The question was what share of Ge replaced by Si brings the mean nearest-neighbour distance of ZnGeN2 (P2_1/c) to 1.807 Å, give or take 0.004 Å. I searched for the answer with r2SCAN in the unnamed plane-wave code. Of all the settings, only 0, 25, 50, 75 and 100 % are open to me for runs.

I began with 25 %, which gave 1.853 Å. That is too high, and from one run I couldn't tell which way to go, so I tried 75 % next. It gave 1.809 Å. This meets the target of 1.807 Å within the tolerance, and I ended the search after two runs.